Which of 11 crystals that contain antimony has an effective hole mass of 1.149 mₑ, within a tolerance of 0.050 mₑ? To answer this, the effective hole mass is computed for each candidate in turn with LDA in CP2K.

For each candidate the band gap is known from prior calculations, as set out below.

\begin{tabular}{lrr}
\hline
candidate & structure & band gap (eV) \\
\hline
Al2InSb3 & P3m1 & 0.804 \\
Al2Ga2SbP3 & Pm & 0.486 \\
BSb & zinc blende & 0.756 \\
Sb2O3 & Fd-3m & 2.881 \\
Al6Sb3As2P & Pm & 0.646 \\
ScFeSb2O6 & R3m & 0.831 \\
Al4SbAs3 & Amm2 & 0.890 \\
Al3GaSb2As2 & Pm & 0.378 \\
SbAsI6 & R3 & 1.780 \\
AlGa2SbP2 & Imm2 & 0.706 \\
ScAlSb2O6 & R3m & 2.801 \\
\hline
\end{tabular}

Earlier results for crystals that contain antimony show that those with a larger band gap mostly have a larger effective hole mass, and this tendency guides the choice of candidates.

Starting with Al2InSb3, the calculated effective hole mass amounts to 0.127 mₑ. This result is too low, so a crystal with a larger band gap is taken next: SbAsI6, whose band gap is 1.780 eV. It gives 0.781 mₑ. As the result is too low, ScAlSb2O6 is chosen next, its band gap of 2.801 eV being larger. It produces 1.529 mₑ. The search ended without a match. The results obtained and the rule that guided the search indicate that the sought crystal would have a band gap between 1.780 eV and 2.801 eV, yet none of the remaining candidates falls within that range. The closest result was that of SbAsI6, at 0.781 mₑ.